## Screening crystals that contain gallium by minimum direct gap

We calculate the minimum direct gap of 11 crystals that contain gallium with rev-vdW-DF2 in CP2K 2026.2, one candidate at a time, until one comes within 0.08 eV of 1.24 eV. Earlier calculations give the volume per atom of all candidates, collected in the following table.

| candidate | structure | volume per atom (Å³) |
|---|---|---|
| Al2GaN3 | I4/mmm | 8.874 |
| Ga2SeS | P-6m2 | 23.660 |
| GaAlN2 | R3m | 11.163 |
| Ga2InN3 | Imm2 | 13.111 |
| Al2Ga2SbAs3 | P-4m2 | 25.220 |
| Ga2AsP | Pmn2_1 | 22.234 |
| Sc3GaN4 | Pm | 12.928 |
| Al5GaAs3P3 | P3m1 | 22.166 |
| Al2GaAs2P | Imm2 | 22.635 |
| Sc2Al2GaN5 | C2/m | 9.938 |
| Al3GaSb4 | Amm2 | 30.247 |

Among crystals that contain gallium, a larger volume per atom has mostly gone with a smaller minimum direct gap in earlier results, and the search uses this to choose candidates.

1. To begin, we calculate Al2GaN3 and obtain 3.15 eV.
2. That is too high, so we move to a crystal with a larger volume per atom: Ga2SeS, at 23.660 Å³. It gives 0.82 eV.
3. A straight line through the last two results puts the target at a volume per atom of about 20.995 Å³. Of the candidates left, Al5GaAs3P3 comes nearest with 22.166 Å³, and it gives 1.31 eV.

This is the crystal we were looking for, and the search ends here.